At which biaxial strain in the (100) plane does the mean nearest-neighbour distance of NiB (Cmcm) come to 1.85 Å, within 0.01 Å? I answered this with LDA calculations in SIESTA 5.4.2. The settings are limited to -3.6, -2.4, -1.2 and 0 %, so any run has to use one of them.

My first run was at 0 %. It gave 1.92 Å. The value so far is too high. Since stretching a crystal usually moves its atoms apart, I moved to −2.4 %, which gave 1.87 Å. A straight line through the last two runs reaches the target at about −3.4 %. The nearest setting available is −3.6 %, and it gave 1.85 Å. Since this lies within the tolerance, no further runs were needed. The search took three runs in total.